**Searching crystals with the rock-salt structure for a target elastic constant C12**

I look for an elastic constant C12 of 14.0 GPa, within 3.0 GPa, among 10 crystals with the rock-salt structure. Each candidate is calculated separately with optB86b-vdW in VASP.

From previous calculations, the candidates have the following mean nearest-neighbour distances:

| candidate | mean nearest-neighbour distance (Å) |
|---|---|
| ScN | 2.25 |
| YBi | 3.14 |
| YN | 2.44 |
| TaGe | 2.62 |
| NbGe | 2.63 |
| MgO | 2.11 |
| YSb | 3.08 |
| HfGe | 2.71 |
| YAs | 2.90 |
| YP | 2.82 |

Earlier results for crystals with the rock-salt structure show that those with a larger mean nearest-neighbour distance mostly have a lower elastic constant C12. I use this to choose candidates. I start with ScN. Its elastic constant C12 comes out at 103.3 GPa. The result is above the target, so the next pick has a larger mean nearest-neighbour distance. That is YBi, with 3.14 Å, and it gives 15.0 GPa. This is the crystal I was looking for.